Target: a lattice thermal conductivity at 300 K of 356.2 W/(m K) within 30.0 W/(m K), among 11 crystals of two elements. Each candidate is calculated in turn with PBEsol in Quantum ESPRESSO.

From previous calculations, the candidates have the following transverse speeds of sound:

| candidate | structure | transverse speed of sound (km/s) |
|---|---|---|
| SiO2 | I4_1/amd | 6.39 |
| BaCl2 | fluorite | 1.90 |
| BeO | wurtzite | 7.15 |
| K2Se | antifluorite | 1.92 |
| Sr2Si | antifluorite | 2.40 |
| ZnTe | wurtzite | 2.03 |
| BN | wurtzite | 10.54 |
| BAs | wurtzite | 4.98 |
| BP | wurtzite | 7.38 |
| ZnO | rock salt | 3.16 |
| GeO2 | I4_1/amd | 4.04 |

For crystals of two elements, earlier results link a higher transverse speed of sound mostly to a higher lattice thermal conductivity at 300 K. The choice of candidates follows this.

1. Candidate 1 is SiO2, with a lattice thermal conductivity at 300 K of 83.7 W/(m K).
2. Since the result falls short, the next pick has a higher transverse speed of sound: BP at 7.38 km/s, yielding 432.9 W/(m K).
3. By a straight line through the last two results, the target lies near a transverse speed of sound of 7.16 km/s. BeO, at 7.15 km/s, comes nearest and gives 361.0 W/(m K).

Close enough to 356.2 W/(m K), so this is the crystal sought.